Out of 9 crystals that contain sulfur, we look for one with a longitudinal speed of sound of 3.89 km/s, within 0.08 km/s, and compute the longitudinal speed of sound one candidate at a time with PET-OMat-S in UPET. Earlier calculations already give the volume per atom of each candidate, so we list them here.

\begin{tabular}{lr}
\hline
candidate & volume per atom (Å³) \\
\hline
Cd4HgS5 (R3m) & 26.31 \\
MgZnCd2Te3S (P1) & 31.18 \\
Mg3Be3Cd2S8 (Cmm2) & 20.17 \\
Zn3CdHg2S6 (P1) & 23.21 \\
Zn4TeSe2S (P1) & 24.15 \\
Mg2Zn4Te3S3 (P3m1) & 25.88 \\
Hg2SeS (I-42d) & 28.85 \\
Cd3SnTe2S2 (P4/mmm) & 26.19 \\
LiAlS2 (R3m) & 20.12 \\
\hline
\end{tabular}

If we look at earlier results for crystals that contain sulfur, a larger volume per atom mostly comes with a lower longitudinal speed of sound. We choose the next candidate with that in mind.

First up is Zn3CdHg2S6. It comes out at 4.07 km/s. That lands too high. We choose Zn4TeSe2S, which has a larger volume per atom of 24.15 Å³, and get 4.19 km/s. The result for Zn4TeSe2S moves away from the target, against the rule of thumb, so volume per atom is not all that matters. We keep searching. Since we're above the target, we try Mg2Zn4Te3S3, with its larger volume per atom of 25.88 Å³. It gives 4.21 km/s. The rule of thumb fails for Mg2Zn4Te3S3, whose result moves away from the target. We note that volume per atom isn't all that counts and keep going. Since we're above the target, we try Cd4HgS5, with its larger volume per atom of 26.31 Å³. It gives 3.85 km/s. So this is the crystal we are looking for, and we stop after four runs.